# Crystals of space group Imm2: selection by isotopically pure lattice thermal conductivity at 300 K

Calculations with PET-MAD-S 1.6 in UPET 0.3.1 are made for one candidate at a time to find which of 11 crystals of space group Imm2 has an isotopically pure lattice thermal conductivity at 300 K of 21 W/(m K) to within 2 W/(m K).

Table of transverse speeds of sound for all candidates, taken from earlier calculations:

| candidate | transverse speed of sound (km/s) |
|---|---|
| Al2GaP3 | 4.0 |
| Cu2GeTe3 | 1.9 |
| In5Sb2As3 | 2.0 |
| Ga3Sb2As | 2.5 |
| Al5As4P | 3.5 |
| Al5Sb2As3 | 3.0 |
| In5As4P | 2.1 |
| Al2Ga2InP5 | 3.5 |
| Ga5As4P | 2.9 |
| Al2Ga2InN5 | 4.4 |
| In3Sb2As | 2.0 |

In earlier results for crystals of space group Imm2, transverse speeds of sound and isotopically pure lattice thermal conductivities at 300 K mostly moved in the same direction: a higher transverse speed of sound, a higher isotopically pure lattice thermal conductivity at 300 K. This trend guides the selection here. In3Sb2As is calculated first and gives 11 W/(m K). Below target. The next candidate, In5As4P, has a higher transverse speed of sound of 2.1 km/s and returns 22 W/(m K). The search ends here with this crystal. Total: two runs.